# Searching crystals that contain aluminium for a given elastic constant C11

Which of 12 crystals that contain aluminium has an elastic constant C11 of 384 GPa, within 10 GPa? We calculate the elastic constant C11 with PET-MAD-S 1.6 in UPET, one candidate at a time. Earlier calculations give the formation energy of each candidate, as the following table lists.

| candidate | structure | formation energy (eV/atom) |
|---|---|---|
| GaAlN2 | P-4m2 | −1.1567 |
| AlIn4As2P3 | R3m | −0.4162 |
| ScAl2InN4 | R3m | −1.1657 |
| AlGa2N3 | P3m1 | −0.9965 |
| Al4CuRh | I422 | −0.4348 |
| ScAl2BSb4 | P3m1 | −0.0128 |
| TiNbAl5Cu | P4/mmm | −0.3245 |
| Al7As5P2 | R3m | −0.6444 |
| LuAlGa2S6 | R3 | −1.1651 |
| AlGaInAs3 | I4mm | −0.1717 |
| ScAlIn2N4 | P3m1 | −0.8739 |
| Al5As4P | I-4m2 | −0.6351 |

The choice of the next candidate follows a trend seen in earlier results for crystals that contain aluminium: a higher formation energy mostly comes with a lower elastic constant C11.

For Al4CuRh, our first candidate, the calculation yields 140 GPa.

Too low a value calls for a lower formation energy. With −1.1657 eV/atom, ScAl2InN4 fits, and its calculation yields 449 GPa.

The last two results, joined by a straight line, point to a formation energy of about −1.0120 eV/atom. Of the candidates left, AlGa2N3 (−0.9965 eV/atom) comes closest, and its calculation returns 388 GPa.

Here the result agrees with the target of 384 GPa, which identifies this crystal as the one sought.